This section determines, by calculation with CHGNet 0.3.0+D3(BJ) in the chgnet package, the biaxial strain in the (0001) plane that gives GaSe (P6_3mc) a mean nearest-neighbour distance of 2.4404 Å to within 0.0010 Å. At settings other than -2.4, -1.2, 0, +1.2 and +2.4 %, no runs could be done.

The first run, at +1.2 %, gives 2.4480 Å.

It is known that stretching a crystal usually moves its atoms apart. With the current value too high, the search therefore moves to 0 %, where the result is 2.4438 Å.

A linear estimate from the last two results places the target near −1.0 %. The run is made at −1.2 %, the closest available setting, and yields 2.4367 Å.

No available setting meets the tolerance. The target of 2.4404 Å lies between the results for the neighbouring settings −1.2 % and 0 %, of which 0 % comes closer, at 2.4438 Å. A straight line through the two results reaches the target near −0.6 %.